### Finding the biaxial strain in the (001) plane that gives CoCu (Pmm2) a target in-plane stress

The task is to find the biaxial strain in the (001) plane at which CoCu (Pmm2) has an in-plane stress of 2.9 GPa, within 0.5 GPa. Calculations with PBEsol in GPAW provide the answer. For this task, you pick your runs from -1.5, -0.75, +0.75 and +1.5 % and from nothing else.

The first run, at +1.5 %, gives 5.0 GPa. The current value is too high. From physics we know that more stretching needs more tensile stress, so +0.75 % is the sensible next choice. It yields 2.6 GPa. The value is within the tolerance, and the search ends after two runs. The interpolated setting for exactly 2.9 GPa is about +0.844 %.